We search 14 crystals that contain silicon for a density of 6.9 g/cm³, within 0.2 g/cm³, calculating one candidate at a time with r2SCAN in the unnamed plane-wave code. The following list gives the known mean atomic mass for all candidates.

<table>
<tr><th>candidate</th><th>mean atomic mass (u)</th></tr>
<tr><td>LiGaSiSe4 (I-4)</td><td>60</td></tr>
<tr><td>Si7Ge (R3m)</td><td>34</td></tr>
<tr><td>SiSnPb8 (Cm)</td><td>180</td></tr>
<tr><td>ZrPdSi (P-62m)</td><td>75</td></tr>
<tr><td>Si7Ge (Cm)</td><td>34</td></tr>
<tr><td>TaSiGe4Pb2 (P-42m)</td><td>114</td></tr>
<tr><td>TaSi2 (Cmcm)</td><td>79</td></tr>
<tr><td>HfTiSiGe (Cmm2)</td><td>82</td></tr>
<tr><td>TiSi2 (Cmcm)</td><td>35</td></tr>
<tr><td>Si2SnC (R3m)</td><td>47</td></tr>
<tr><td>NiPdSi (half-Heusler)</td><td>64</td></tr>
<tr><td>Co3Ni2Si10 (C2/m)</td><td>38</td></tr>
<tr><td>Mo2Si3Ge (Amm2)</td><td>58</td></tr>
<tr><td>Si7GeC8 (P3m1)</td><td>23</td></tr>
</table>

Within crystals that contain silicon, those with a higher mean atomic mass have in earlier results mostly shown a higher density, so the mean atomic mass serves as a guide when choosing among the candidates.

The search starts with Co3Ni2Si10, for which the result is 5.0 g/cm³. Since the result is below the target, we turn to a crystal with a higher mean atomic mass, namely TaSi2 (79 u). It gives 8.8 g/cm³. Taking the last two results as points on a straight line places the target at a mean atomic mass near 58 u. With 58 u, Mo2Si3Ge is the nearest remaining candidate. It gives 7.0 g/cm³. We have therefore found the crystal in question and can stop here.